To locate the share of Bi replaced by Y that brings the band gap of Bi2SeO2 (I4/mmm) to 2.23 eV (tolerance 0.09 eV), we carried out a series of r2SCAN calculations with the unnamed code. Calculations are available only at the following settings: 0, 25, 50, 75 and 100 %.

At 50 %, the calculation gives 1.91 eV.

As the result lies below the target and a single run does not indicate which way to proceed, we tried 75 %, which gives 2.18 eV.

With the target of 2.23 eV reproduced within the tolerance, the search is complete.